### Tuning the band gap of BaSrZrTiO6 (Pmmm) by pressure

To find the pressure at which BaSrZrTiO6 (Pmmm) has a band gap of 2.341 eV within 0.005 eV, runs at several settings are calculated with PBE in VASP. Calculations are available only at 0, 2, 4, 6 and 8 GPa.

The first run, at 0 GPa, gives 2.233 eV. The search began at the end of the range of settings, where the result came out too low. This leaves settings on one side only. With 4 GPa the calculation gives 2.290 eV.

The last two runs, joined by a straight line, point to about 7.6 GPa. The nearest setting on offer is 8 GPa. It gives 2.341 eV. The target is reached within the tolerance, and the search finishes here.